For Mo2Te3Se (P3m1), we look for the biaxial strain in the (0001) plane at which the band gap equals 0.888 eV within a tolerance of 0.005 eV. The answer is found by running HSE06@PBE calculations in GPAW at several settings. Structural relaxation was done in a separate, earlier step with PBE+D3(BJ), and the values here were computed on the resulting structures. The settings available for runs are -2.25, -1.5, -0.75 and 0 %, and each run uses exactly one of them.

A first calculation at 0 % returns 0.859 eV.

The search began at one end of the settings, where the result turned out too low. Only one direction was left open after that, and the following run, at -0.75 %, gave 0.885 eV.

With this the search was complete, since the result is within the tolerance.